To find which of 10 crystals of space group Amm2 that contain tin has a maximum zone-centre phonon frequency without LO shift of 183.50 cm⁻¹ within 20.00 cm⁻¹, candidates are calculated one at a time with SevenNet-l3i5 in SevenNet 0.13.0. For each candidate, the mean nearest-neighbour distance is already known from earlier calculations:

<table>
<tr><th>candidate</th><th>mean nearest-neighbour distance (Å)</th></tr>
<tr><td>BaCaSn2O6</td><td>2.17</td></tr>
<tr><td>Cu4AgAu3Sn4</td><td>2.71</td></tr>
<tr><td>V3Mn3Sn2</td><td>2.48</td></tr>
<tr><td>Cu5AgSn2</td><td>2.67</td></tr>
<tr><td>MoSnO5</td><td>1.92</td></tr>
<tr><td>Fe4Ge7Sn</td><td>2.51</td></tr>
<tr><td>HfTiSn2O6</td><td>1.98</td></tr>
<tr><td>Ba3ZrSnPbO9</td><td>2.28</td></tr>
<tr><td>ZrSn2Pb3O9</td><td>2.13</td></tr>
<tr><td>SrHf2SnO6</td><td>2.12</td></tr>
</table>

In earlier results for crystals of space group Amm2 that contain tin, mean nearest-neighbour distance and maximum zone-centre phonon frequency without LO shift have mostly moved in opposite directions, a larger mean nearest-neighbour distance going with a lower maximum zone-centre phonon frequency without LO shift. This helps decide which candidate to try.

The calculation for SrHf2SnO6, the first candidate, gives 715.15 cm⁻¹.

Since the value is too high, the search turns to a larger mean nearest-neighbour distance, choosing Cu4AgAu3Sn4 (2.71 Å). It gives 178.52 cm⁻¹.

This crystal is the one that was looked for, so the search ends after two runs.